### Finding the shear strain between [0001] and [1-100] that gives Zr2FePt3 (R-3m) a set mean nearest-neighbour distance

We sought the shear strain between [0001] and [1-100] at which the mean nearest-neighbour distance of Zr2FePt3 (R-3m) reached 2.732 Å to within 0.001 Å, using EAM calculations in LAMMPS 22 Jul 2025. Runs were possible only at 0, +1.8, +3.6 and +5.4 %.

Starting at +5.4 %, we obtained 2.720 Å.

Because the first run, at an extreme setting, already gave a value that was too low, the search could only move in one direction. +1.8 % came next and gave 2.739 Å.

From a straight line through the last two points, the target lay at about +3.1 %. The run at +3.6 %, the nearest setting, gave 2.732 Å.

This was within the tolerance, and the search ended after three runs.